One candidate at a time, LDA calculations in SIESTA 5.4.2 give the ionisation energy of 10 films with (10-10) faces, until one reaches 5.260 eV within 0.060 eV. For each candidate, the mean nearest-neighbour distance is already known from earlier calculations:

```
candidate        crystal structure                     film  mean nearest-neighbour distance (Å)
Zn3TeSe2(10-10)                  –  10 Å, Te at the surface                                2.457
ZnO(10-10)                wurtzite                   11.2 Å                                1.906
Al2S3(10-10)                  R-3c                    3.5 Å                                2.281
ZnSe(10-10)                      –  10 Å, Se at the surface                                2.412
InP(10-10)                wurtzite                   10.9 Å                                2.501
CaMgS2(10-10)                 R-3m                    5.6 Å                                2.525
Na2LiBi(10-10)                   –   9 Å, Li at the surface                                2.851
K2BrCl(10-10)                 R-3m                    7.6 Å                                2.942
MgZnSe2(10-10)              P6_3mc                    3.6 Å                                2.404
AlP(10-10)                wurtzite                   10.0 Å                                2.317
```

In films with (10-10) faces, the ionisation energy is mostly lower when the mean nearest-neighbour distance is larger, as earlier results show. The search uses this trend to pick candidates.

Calculation of CaMgS2(10-10) comes first and gives 4.528 eV. Since the value is below the target, a crystal with a smaller mean nearest-neighbour distance is chosen next. This is AlP(10-10), at 2.317 Å, and it gives 5.660 eV. The last two results define a straight line that meets the target at a mean nearest-neighbour distance of about 2.390 Å. The nearest remaining candidate, MgZnSe2(10-10) at 2.404 Å, yields 6.005 eV. The result for MgZnSe2(10-10) moved away from the target, against the rule of thumb, so mean nearest-neighbour distance is not all that counts. The search continues. To lower the result, the search moves to a larger mean nearest-neighbour distance, choosing InP(10-10) (2.501 Å). Its result is 5.246 eV. With this value inside the tolerance, the crystal is the one sought, and the workflow finishes after four runs.